**Which of the crystals that contain lead has the wanted volume per atom**

Among 11 crystals that contain lead, the aim is one with a volume per atom of 12.5 Å³, within 0.9 Å³. Candidates are calculated one after another with SevenNet-0 in SevenNet 0.13.0.

For every candidate, the mean atomic mass is known in advance:

```
candidate	structure	mean atomic mass (u)
NaLaTi4Pb2O12	P-42m	47.99
FePdSn2Pb2	C2	135.68
Zr3HfPb4O12	I4mm	73.65
AuGe2Pb2	Aea2	151.33
Sr2HfPbO6	I4/m	65.69
RbPbI3	cubic perovskite	134.67
CaTi2PbO6	I-42m	43.90
ZrSnPb2O6	P4/mmm	72.03
Pd3GePb2	R-3m	134.38
Ca6SnPbO2	Fm-3m	59.84
CdPbSe2	R3m	119.39
```

Earlier results for crystals that contain lead show that those with a higher mean atomic mass mostly have a larger volume per atom. I used this to choose the candidates.

First candidate: CdPbSe2, giving 34.4 Å³.

Too high. I moved to a lower mean atomic mass with CaTi2PbO6 (43.90 u), which gives 12.0 Å³.

This is the crystal I was looking for, so the search ends here.